Crystals of four elements: locating a target basal-plane product of resistivity and mean free path

This entry seeks, among 12 crystals of four elements, one with a basal-plane product of resistivity and mean free path of 6.790 ×10⁻¹⁶ Ω m², within 0.400 ×10⁻¹⁶ Ω m². The basal-plane product of resistivity and mean free path is calculated for one candidate at a time with r2SCAN in the unnamed code. Known values of the volume per atom from earlier calculations are collected for all candidates here.

| candidate | structure | volume per atom (Å³) |
|---|---|---|
| Zr2HfCN2 | I4/mmm | 12.216 |
| ZrHf2C2N | P3m1 | 12.392 |
| Ti2NbCN2 | I4/mmm | 10.139 |
| Al3NiCuIr | P4mm | 12.687 |
| IrRuSiGe | P4mm | 13.484 |
| SrCuAuGe2 | I-4m2 | 19.964 |
| TiNb2CN2 | I4/mmm | 10.628 |
| AlWAsC | P3m1 | 16.006 |
| ZrVWC2 | R3m | 12.230 |
| HfTiSnN3 | I4mm | 11.706 |
| NbAlRhRu | P4mm | 14.541 |
| Hf2TiC2N | P-3m1 | 11.480 |

In earlier results for crystals of four elements, crystals whose volume per atom is larger mostly had a larger basal-plane product of resistivity and mean free path. The search follows this rule within the family.

The search opens with TiNb2CN2, whose basal-plane product of resistivity and mean free path comes out as 5.385 ×10⁻¹⁶ Ω m².

The value is below the target. A candidate with a larger volume per atom, HfTiSnN3 at 11.706 Å³, gives 7.002 ×10⁻¹⁶ Ω m².

This crystal matches the target of 6.790 ×10⁻¹⁶ Ω m² and is the one that was looked for. The search ends after two runs.